The search concerns GaIn3AsP3 (Pmm2) and asks which biaxial strain in the (001) plane brings its mean nearest-neighbour distance to 2.461 Å, within 0.002 Å. The answer is obtained from PET-OMat-S+D3(BJ) calculations in UPET. Calculations are available only at -2.4, -1.2, 0, +1.2 and +2.4 %.

Starting at 0 %, the calculation gives 2.478 Å. The value obtained so far is too high. Since stretching a crystal usually moves its atoms apart, the next setting is −1.2 %, which gives 2.469 Å. A linear estimate from the last two runs places the target at about −2.3 %. The run is made at −2.4 %, the nearest available setting, and gives 2.460 Å. With this result inside the tolerance, the search is complete after three runs.